# Control of the volume per atom of AlGaNi6 (P4/mmm) by biaxial strain in the (001) plane

The question was at which biaxial strain in the (001) plane the volume per atom of AlGaNi6 (P4/mmm) comes to 11.152 Å³, within 0.020 Å³. We answered it with PET-OMat-S calculations in UPET 0.3.1. Runs can be performed at -2, -1, 0, +1 and +2 %, and at no other setting.

We started at 0 % and obtained 11.323 Å³. So far the result is too high. It is known that stretching a crystal usually gives it more volume. The search therefore moves to -2 %. There the value is 11.145 Å³. This meets the tolerance. In total, the search required two runs.